# Finding the pressure that brings AlIn7As6P2 (Pm) to a chosen band gap

At which pressure does the band gap of AlIn7As6P2 (Pm) reach 0.545 eV, within 0.030 eV? Calculations with r2SCAN+D4 in VASP answer this. The structures come from an earlier relaxation with PBE. Only the settings 0, 2, 4 and 6 GPa are available for calculation.

A first calculation at 0 GPa yields 0.326 eV.
The search starts at an extreme setting, and the value there is too low. That leaves only one direction to go. Setting 2 GPa comes next and yields 0.547 eV.
This one is within the tolerance, and the search finishes.